The target is a Poisson's ratio of 0.3956 for GaAs (zinc blende), within 0.0050. We calculate with CHGNet 0.3.0 in the chgnet package to locate the share of As replaced by Sb that gives it. Runs are available at 0, 50, 75 and 100 % and at no other setting.

The first run, at 75 %, gives 0.4104.

Too high so far. Lacking a direction from a single run, we calculate at 100 % and obtain 0.4296.

A straight line through the two latest points meets the target near 56 %. At 50 %, the closest available setting, we obtain 0.3986.

With this the search reaches 0.3956 within the tolerance and stops.